The question considered here is which biaxial strain in the (001) plane brings the mean nearest-neighbour distance of TiO2 (Pbca) to 1.899 Å, to within 0.001 Å. It is answered by calculations in the chgnet package with CHGNet 0.3.0. Runs were possible at -1.5, -0.75, 0, +0.75 and +1.5 % only, and the discussion below is confined to these settings.

Beginning at 0 %, the first run returns 1.892 Å. At +0.75 %, the calculation gives 1.897 Å. This setting was selected because the preceding value was too low and because stretching a crystal usually moves its atoms apart. The last step moved the value in the right direction but not far enough. The next calculation is therefore made further on, at +1.5 %, and gives 1.903 Å. The results for the adjacent settings +0.75 % and +1.5 % bracket the target of 1.899 Å, and no setting lies between them. Since neither result is within the tolerance, the search concludes without success. The best available setting is +0.75 %, which gives 1.897 Å, while linear interpolation places the target at about +1.00 %.